In this example, the question is at which share of Ta replaced by Nb the density of LiTa2InN4 (I-4m2) reaches 10.346 g/cm³, within 0.200 g/cm³. To answer it, we run calculations with SevenNet-0 in SevenNet 0.13.0. You cannot pick any value you like here. Runs are possible at 0, 25, 50, 75 and 100 %, and at no other settings.

Our first try is at 50 %, and it gives 8.519 g/cm³. That is too low. With only one run, we do not yet know which way to go, so a second run is made at 25 %. It gives 9.394 g/cm³.

Since the last step helped but did not go far enough, we continue to 0 %, which yields 10.328 g/cm³. This result is close enough to the target of 10.346 g/cm³, and the search stops here after three runs.